Among 14 crystals of three elements, we look for one with a minimum direct gap of 5.71 eV, within 0.20 eV. The minimum direct gap is calculated with HSE06@PBE in GPAW for one candidate after another. The atomic positions and cell shapes come from an earlier relaxation with PBE. The following table gives the mean atomic mass of all candidates, known before the search begins.

| candidate | structure | mean atomic mass (u) |
|---|---|---|
| KInF4 | I4/mcm | 38.3 |
| ZnSiO3 | R32 | 28.3 |
| Y3GaN4 | P3m1 | 49.1 |
| Li2GeS3 | Cc | 30.4 |
| MgWO4 | I4_1/amd | 45.4 |
| LiNbS3 | R3c | 39.2 |
| Zn3HgS4 | P3m1 | 65.6 |
| Al4As3F3 | Cm | 39.0 |
| Ga2AsP | Cm | 61.3 |
| Na2ZnO2 | P2_1/c | 28.7 |
| ZrSO | P2_13 | 46.4 |
| Cd5Pb3Te8 | Cm | 137.8 |
| AlB5N6 | R3 | 13.8 |
| KAu2Br3 | Cmcm | 112.1 |

Among crystals of three elements, a higher mean atomic mass has mostly gone together with a smaller minimum direct gap in earlier results, and this guides our choice.

Starting with AlB5N6, we obtain 7.06 eV.

Since we are above the target, we choose a crystal with a higher mean atomic mass. KInF4, at 38.3 u, gives 5.59 eV.

The search is finished, since this crystal comes close enough to 5.71 eV. It took two runs.